## The strain along [0001] under uniaxial stress at which Si3Ge3N8 (R3) reaches a target band gap

For Si3Ge3N8 (R3), the strain along [0001] under uniaxial stress is to be found at which the band gap comes to 2.416 eV ± 0.030 eV. Each setting is calculated with PBE+D3(BJ) in Quantum ESPRESSO. Lattice and atomic positions were taken from an earlier relaxation carried out with PBEsol. The possible settings for a run are limited to 0, +1.5, +3 and +4.5 %, so the answer has to be found among these values.

A first calculation at 0 % returns 2.965 eV. The value obtained at the extreme setting used first is too high. This leaves only the settings on one side to be examined, beginning with +3 %, for which the calculation gives 2.622 eV. The last two runs, joined by a straight line, point to roughly +4.8 %. The closest setting that can be used is +4.5 %, and it yields 2.410 eV. That is within the tolerance, and no further run is needed.